### Searching crystals that contain selenium for a given maximum zone-centre phonon frequency without LO shift

The question addressed here is which of 17 crystals that contain selenium reaches a maximum zone-centre phonon frequency without LO shift of 282.45 cm⁻¹, allowing a deviation of 10.00 cm⁻¹. Candidates were calculated singly with PBE in GPAW 26.7.0. Values of the mean nearest-neighbour distance from earlier calculations are available for all candidates and are shown in the table.

```
candidate    structure  mean nearest-neighbour distance (Å)
Cd3TeSeS          P3m1                                 2.67
Cd4Te3Se          P3m1                                 2.79
InCuSeS             Cc                                 2.41
Cd2TeSe           P3m1                                 2.73
ZnCdSeS           Pmm2                                 2.46
Ca2GaCuSe4       I-42m                                 2.57
ZnPbTeSe          P3m1                                 2.67
AlAgSeS     I2_12_12_1                                 2.40
Ge2SeS            R-3m                                 2.75
TaSe4           P4/mcc                                 2.61
Hg2SeS            R-3m                                 2.83
AlNi2Se2        I4/mmm                                 2.53
CaTiSeO2        P4/mmm                                 2.26
ZnSe          wurtzite                                 2.48
BaSe         rock salt                                 3.34
In4SeS5             C2                                 2.59
Pb2SeS            Pmm2                                 2.97
```

Among crystals that contain selenium, a larger mean nearest-neighbour distance has in earlier results mostly gone together with a lower maximum zone-centre phonon frequency without LO shift, and the search makes use of this.

A first calculation on CaTiSeO2 yields 389.08 cm⁻¹. The value lies above the target. Ca2GaCuSe4, whose mean nearest-neighbour distance is larger at 2.57 Å, is therefore calculated next and gives 230.12 cm⁻¹. Linear estimate from the last two results: a mean nearest-neighbour distance of about 2.47 Å. The closest remaining candidate is ZnSe, at 2.48 Å. It gives 203.13 cm⁻¹. The result for ZnSe does not follow the expected trend and moves away from the target. The mean nearest-neighbour distance is therefore only a partial guide, and further candidates are considered. To raise the result, a candidate with a smaller mean nearest-neighbour distance is needed. InCuSeS, at 2.41 Å, gives 286.09 cm⁻¹. This is the crystal that was looked for, and the search concludes after four runs.